# Looking for the right electron affinity among films that contain tellurium

Here we search for an electron affinity of 3.55 eV, within 0.02 eV, among 9 films that contain tellurium. Candidates are calculated one at a time with optB88-vdW in SIESTA 5.4.2. All calculations start from structures relaxed beforehand with PBEsol.

The following table shows the band gap for all candidates, known from earlier calculations.

```
candidate           crystal structure    film  band gap (eV)
MgZnHg3Te5(100)                  Imm2   4.5 Å            1.8
Sn2TeS(11-20)                    R-3m   8.5 Å            0.7
LiBiTeSe(100)                  Pmn2_1   4.5 Å            1.2
MgCdTe2(110)                    I-42d   9.1 Å            2.2
Bi3SbTe5Se(010)                    Cm   4.3 Å            1.2
Zn4CdTe2Se3(11-20)                R3m   4.2 Å            2.7
Sc2GeTe2Se2(100)                 Imm2   5.6 Å            0.6
TlBiTeSe(11-20)                   R3m   8.7 Å            0.9
GeTe(11-20)                       R3m  12.5 Å            0.7
```

For films that contain tellurium, a larger band gap mostly goes with a smaller electron affinity, according to earlier results. This helps us decide which candidate to try.

Starting with Sn2TeS(11-20), we get an electron affinity of 3.92 eV.

We need a lower result, which points to a larger band gap. MgZnHg3Te5(100), with 1.8 eV, gives 3.54 eV.

This lies within the tolerance of the target, so we have found our crystal.